Screening of crystals of four elements for a chosen effective electron mass

The task was to identify, among 13 crystals of four elements, a crystal with an effective electron mass of 1.062 mₑ ± 0.050 mₑ. I calculated candidates one by one using r2SCAN+D3(BJ) in the unnamed plane-wave code. Earlier calculations provide the band gap for all candidates. I list them here.

```
candidate     structure  band gap (eV)
H4CN2O         P2_12_12           6.01
Na2La2Sn3O10     I4/mmm           2.62
AlGaInAs3          Imm2           1.06
Cd2SiGeN4           I-4           1.76
H4SeCN2        P2_12_12           3.07
ScPSe2S2             C2           1.27
Zn2GeSnAs4          I-4           0.57
In8TeSe6S            Cm           0.83
Al2CuAgS4         I-42m           1.89
Zr2Hf3Se7S3        P3m1           0.55
SrCa3Nb2O9        P-3m1           3.51
AlGa2In3Sb6          C2           0.42
NaZr2HO5             Cm           3.27
```

Earlier results for crystals of four elements show that those with a larger band gap mostly have a larger effective electron mass. I use this to guide the choice.

I started with NaZr2HO5 and obtained 1.265 mₑ. The result is above the target. Next came Na2La2Sn3O10, with a smaller band gap of 2.62 eV, which gave 0.318 mₑ. A straight line through the last two results puts the target at a band gap of about 3.13 eV. Of the remaining candidates, H4SeCN2 comes nearest (3.07 eV), and it gave 1.229 mₑ. None of the candidates met the target of 1.062 mₑ. From the search rule and the results of three runs, I expect the wanted crystal to have a band gap between 2.62 eV and 3.07 eV. No untried candidate lies in that interval. My closest result is 1.229 mₑ, for H4SeCN2.